The goal here is to find, among 12 crystals of four elements, one with a longitudinal speed of sound of 8.8 km/s, within 0.2 km/s. Candidates were calculated one after another with PBEsol in VASP 6.6.1. Previous calculations already provide the volume per atom for all candidates. They are collected in the table.

```
candidate   structure  volume per atom (Å³)
Rb2K2Br2O      I4/mmm                  32.5
NaZn2TlF6        Pmm2                  13.4
Na3LuY2S6        C2/m                  21.8
Cs2CdPbBr6     P4/mmm                  36.9
Ca2ZnWO6        Fm-3m                  12.0
CsRbZrI6        F-43m                  42.1
ZrTiVN3          I4mm                  10.1
Be3HgSeS3        P3m1                  17.3
BaSrIN            R3m                  28.5
AlGa2B3N6          Cm                   8.4
Li6AsPO8           Pm                  10.1
AlGaInAs3        P3m1                  24.6
```

Within crystals of four elements, the volume per atom and the longitudinal speed of sound have mostly moved in opposite directions in earlier results: a larger volume per atom, a lower longitudinal speed of sound. That helps decide where to look.

A first calculation for BaSrIN yields a longitudinal speed of sound of 3.7 km/s. Too low, so we looked for a smaller volume per atom. The choice is AlGa2B3N6, whose volume per atom is 8.4 Å³, and the result is 9.7 km/s. The last two results, joined by a straight line, suggest a volume per atom of about 11.4 Å³. The nearest candidate still available is Ca2ZnWO6 at 12.0 Å³. It gives 6.2 km/s. That is too low, so a crystal with a smaller volume per atom comes next: ZrTiVN3, with a volume per atom of 10.1 Å³. It gives 8.7 km/s. With 8.7 km/s, ZrTiVN3 lies within tolerance, so the search ends after four runs.